We determine the pressure at which InBN2 (P-4m2) has a density of 6.526 g/cm³. The tolerance is 0.006 g/cm³. Calculations use r2SCAN as implemented in GPAW 26.7.0. Calculations are available only at 0, 1.5, 3 and 4.5 GPa.

The first run, at 3 GPa, gives 6.482 g/cm³.

The result to date is too low. The next step follows from the fact that pressure raises the density. Setting 4.5 GPa gives 6.524 g/cm³.

It matches 6.526 g/cm³ within the tolerance. The search ends after two runs.